Task: among 13 crystals that contain phosphorus, find one with a Debye temperature of 542.1 K (tolerance 10.0 K). Method: PET-OMat-S+D3(BJ), in UPET, one candidate per run.

Candidates and their known mean atomic mass:

| candidate | mean atomic mass (u) |
|---|---|
| Ga2In4As3P3 (Cm) | 76 |
| AlGaIn2P4 (P-4m2) | 56 |
| In2B3PN4 (Imm2) | 35 |
| Ga5AsP4 (I-4) | 55 |
| In5As3P2 (C2) | 86 |
| AlGa4In2P7 (Imm2) | 54 |
| Ga12BiSb2As3P6 (P1) | 71 |
| AlGa2In2P5 (C222) | 55 |
| GaInBP3 (P3m1) | 48 |
| AuSi2P3 (Imm2) | 58 |
| RbCdP (P4/nmm) | 76 |
| TaNbP2 (C2) | 84 |
| Al2AsP (R3m) | 40 |

Trend for crystals that contain phosphorus from earlier results: higher mean atomic mass, mostly lower Debye temperature. The candidates are chosen accordingly.

For Ga2In4As3P3, the first candidate, the Debye temperature is 283.6 K. Too low. Next candidate, lower in mean atomic mass: In2B3PN4 (35 u), with 609.2 K. The last two results, joined by a straight line, place the target near a mean atomic mass of 43 u. Al2AsP, with 40 u, comes nearest and gives 442.9 K. After three runs, the search ends without a match. The results and the search rule place the required mean atomic mass between 35 u and 40 u, and none of the untried candidates falls in that range. The nearest value obtained is In2B3PN4's, 609.2 K.